The pressure at which NbWMo2Se8 (P3m1) reaches a target mean nearest-neighbour distance

At which pressure does the mean nearest-neighbour distance of NbWMo2Se8 (P3m1) come to 2.534 Å, within 0.002 Å? I answered this with calculations using PBE+D3(BJ) in GPAW 26.7.0. Only 0, 2, 4, 6 and 8 GPa can be used as settings.

Starting at 6 GPa, I obtain 2.520 Å. I found the value to be too low. As pressure usually brings the atoms closer together, the next setting to try was 2 GPa, and it gave 2.535 Å. That is close enough to the target of 2.534 Å, and no further runs were needed. Interpolated between the calculated points, the setting for exactly 2.534 Å is roughly 2.27 GPa.